Among 12 crystals that contain hafnium, one with a formation energy of -0.5198 eV/atom, within 0.1000 eV/atom, is sought. The formation energy is calculated for one candidate after another with PBEsol in Quantum ESPRESSO.

Values of the mean atomic mass are known for all candidates and are summarised below.

| candidate | structure | mean atomic mass (u) |
|---|---|---|
| Hf4NbC5 | I4/mmm | 86.7 |
| HfTiO4 | Pc | 48.4 |
| ZrHf3SiCN2 | Pm | 86.9 |
| HfTiO4 | Pmc2_1 | 48.4 |
| HfAg4Se2S2 | P-42_1m | 92.4 |
| HfRhGe | P-62m | 118.0 |
| BaCaHf2O6 | Pmm2 | 63.0 |
| ZrHf3N4 | P4/mmm | 85.3 |
| Mg2ZrHfO6 | I4/m | 41.4 |
| Hf5NbAl2C4 | P3m1 | 90.6 |
| ZrHfAlN3 | P3m1 | 56.5 |
| ZrHfNi4Si4 | Cmmm | 61.7 |

For crystals that contain hafnium, a higher mean atomic mass has mostly been found together with a higher formation energy. The next candidate is chosen on this basis.

1. For Hf5NbAl2C4, taken first, the formation energy is found to be -0.8230 eV/atom.
2. The value lies below the target. The next candidate, HfAg4Se2S2, has a higher mean atomic mass (92.4 u) and yields -0.4718 eV/atom.

The target value of -0.5198 eV/atom is reached with this crystal, after two runs in total.